Among 10 copper-doped crystals, the aim was to find one whose substitution energy is 0.9 eV, give or take 0.2 eV. Each candidate was calculated in turn with MACE-MPA-0, using MACE 0.3.16.

Here are the distances to the site's neighbours of the candidates, as known from previous calculations:

\begin{tabular}{lrrr}
\hline
candidate & crystal structure & defect & mean distance to neighbours (Å) \\
\hline
CoP3 & Im-3 & Cu-doped, cell of 32 atoms & 2.347 \\
Mg2Si & antifluorite & Cu-doped, cell of 48 atoms & 2.668 \\
TaAl3 & Cu3Au type & Cu-doped, cell of 32 atoms & 2.801 \\
Zn2CdO3 & Imm2 & Cu-doped, cell of 30 atoms & 2.011 \\
Hf3N4 & I-43d & Cu-doped, cell of 28 atoms & 2.377 \\
LiZnFe2As2 & P4mm & Cu-doped, cell of 24 atoms & 2.693 \\
NiB & Cmcm & Cu-doped, cell of 24 atoms & 2.200 \\
Al6NiPt3 & P3m1 & Cu-doped, cell of 30 atoms & 2.677 \\
Sc2CdS4 & spinel & Cu-doped, cell of 28 atoms & 2.392 \\
Mg3CdO4 & P-4m2 & Cu-doped, cell of 32 atoms & 2.035 \\
\hline
\end{tabular}

I chose candidates with one trend in mind: in earlier results for copper-doped crystals, those with a larger distance to the site's neighbours tend to have a lower substitution energy.

Cu-doped NiB was calculated first and gave a substitution energy of 1.2 eV. Too high, so I moved to a crystal with a larger distance to the site's neighbours, namely Cu-doped CoP3 (2.347 Å), which gave 2.3 eV. The value for Cu-doped CoP3 moved away from the target rather than towards it, a sign that the distance to the site's neighbours alone doesn't decide things. Since the result is above the target, I picked Cu-doped Sc2CdS4, whose distance to the site's neighbours is larger, at 2.392 Å. It came out at 0.9 eV. So this is the crystal in question, and the search ended after three runs.